Which of 12 crystals of space group P6_3/mmc that contain lead has a density of 6.94 g/cm³, within 0.20 g/cm³? I calculate the density candidate by candidate with PET-MAD-S 1.6 in UPET. The mean atomic mass is already known for each candidate:

\begin{tabular}{lr}
\hline
candidate & mean atomic mass (u) \\
\hline
Ti3Pb & 87.7 \\
VPbS2 & 80.6 \\
AuPbO2 & 109.0 \\
PbHCl & 81.2 \\
Pd2Pb & 140.0 \\
AgSiPb & 114.4 \\
CdSiPb & 115.9 \\
PbS & 119.6 \\
TaPbS2 & 113.1 \\
Sc2Pb & 99.0 \\
InSiPb & 116.7 \\
NaSiPb & 86.1 \\
\hline
\end{tabular}

Guide for the search: among crystals of space group P6_3/mmc that contain lead, earlier results show that a higher mean atomic mass mostly comes with a higher density.

I begin with TaPbS2 and obtain a density of 8.51 g/cm³. With the result above the target, I go to a lower mean atomic mass and calculate Sc2Pb (99.0 u). It gives 7.01 g/cm³. That matches the target of 6.94 g/cm³ within the tolerance, and I stop after two runs.